# A target mean nearest-neighbour distance among crystals of space group P-6m2 that contain nitrogen

Which of 11 crystals of space group P-6m2 that contain nitrogen has a mean nearest-neighbour distance of 2.225 Å, within 0.020 Å? The mean nearest-neighbour distance is calculated with PBE in VASP, one candidate at a time. Each candidate comes with a known mean atomic mass:

```
candidate   mean atomic mass (u)
ZnGeN2                      41.5
La2HfSe2N2                  91.8
Sc2CuSnN4                   41.0
La2HfTe2N2                 105.6
Cr2CN                       32.5
InBN2                       38.4
La2HfS2N2                   78.3
HfMo2N3                     68.7
Hf3MoN4                     85.9
TiNb3C2N2                   47.3
Sc2TiAgN4                   37.7
```

Among crystals of space group P-6m2 that contain nitrogen, a higher mean atomic mass usually goes with a larger mean nearest-neighbour distance. The search uses this as a guide. The first candidate is La2HfTe2N2. Its mean nearest-neighbour distance comes out at 2.584 Å. This is above the target. A candidate with a lower mean atomic mass should help, and HfMo2N3 has one, at 68.7 u. Its result is 2.214 Å. That result is close enough to the target of 2.225 Å. The search ends with this crystal.